# Screening crystals of space group P3m1 that contain carbon by band gap

Of 11 crystals of space group P3m1 that contain carbon, we looked for one with a band gap of 1.928 eV to within 0.080 eV, calculating the band gap with revPBE in GPAW for one candidate at a time. The structures had been relaxed beforehand with r2SCAN. Each candidate's mean atomic mass, known beforehand, is listed here.

```
candidate,mean atomic mass (u)
Si3Ge2PbC2,57.59
Ta2Mo4CN5,68.98
Si7PbC8,31.24
ZrSi7C8,23.99
Ta2W4CN5,98.28
HfSiC2,57.65
Si7SnC8,25.71
ZrSi3Ge2C2,43.10
Si7GeC8,22.83
ZrSiC2,35.83
SiC,20.05
```

Among crystals of space group P3m1 that contain carbon, earlier results had shown that the band gap was mostly smaller where the mean atomic mass was higher. We used this to pick candidates. We started with Si7SnC8, which gave 0.911 eV. The result was below the target, so SiC came next, at a lower mean atomic mass of 20.05 u. It gave 2.005 eV. This was the crystal being looked for, and the search ended there.